## Selecting among films that contain indium a crystal with a prescribed surface energy

Using PET-OMat-S+D3(BJ) in UPET 0.3.1, the surface energy is calculated for one candidate after another, in order to find which of 16 films that contain indium reaches 1.90 J/m² within 0.07 J/m². The mean nearest-neighbour distance of each candidate is known from earlier calculations and is listed below.

```
candidate          crystal structure    film  mean nearest-neighbour distance (Å)
Hf2InPt2Sb(110)                I-42d   6.7 Å                                 2.70
In4AsP2N(11-20)                  R3m  10.2 Å                                 2.41
AlGaInP3(010)                     Cm   8.0 Å                                 2.38
Al3InSb2P2(010)                   Cm   6.3 Å                                 2.45
GaInBiAs(11-20)                  R3m   6.7 Å                                 2.59
ScAl2InN4(11-20)                P3m1   5.0 Å                                 1.92
Sc3InN4(010)                    C2/m   6.5 Å                                 2.09
InBSbP(11-20)                   P3m1   5.8 Å                                 2.15
Al3InAs4(010)                     Cm  10.2 Å                                 2.47
In2SbP(11-20)                   P3m1   6.7 Å                                 2.62
Al3In2AsP4(11-20)                R3m   8.0 Å                                 2.39
In2O3(10-11)                    R-3c   6.9 Å                                 2.12
ScGaInN3(11-20)                 P3m1   4.8 Å                                 2.09
GaIn5As6(010)                     Cm  19.4 Å                                 2.57
Ga2In3As5(11-20)                 R3m   6.3 Å                                 2.54
In2AsN(100)                   Pmn2_1   3.9 Å                                 2.20
```

Among films that contain indium, the surface energy has in earlier results mostly fallen as the mean nearest-neighbour distance rises, and the search is guided accordingly.

The first candidate is InBSbP(11-20), whose surface energy comes out as 0.76 J/m².

The result lies below the target. The next choice is therefore ScAl2InN4(11-20), whose mean nearest-neighbour distance of 1.92 Å is smaller. Its result is 1.89 J/m².

This lies within the tolerance, and the crystal is accordingly the one sought.